Finding the strain along [010] under uniaxial stress that gives ThO2 (Pnma) a target volume per atom

For ThO2 (Pnma), I need the strain along [010] under uniaxial stress that brings the volume per atom to 13.483 Å³, within 0.010 Å³. The runs use PBEsol in VASP. I can only run the calculation at -2, -1, 0, +1 and +2 %.

I begin with 0 % and get 13.417 Å³. I need to correct a value that is too low. Given that stretching a crystal usually gives it more volume, the setting to try is +2 %. It yields 13.544 Å³. The last two points, joined by a straight line, put the target near +1.0 %. Closest available: +1 %. It gives 13.481 Å³. This is close enough to 13.483 Å³. The search ends after three runs.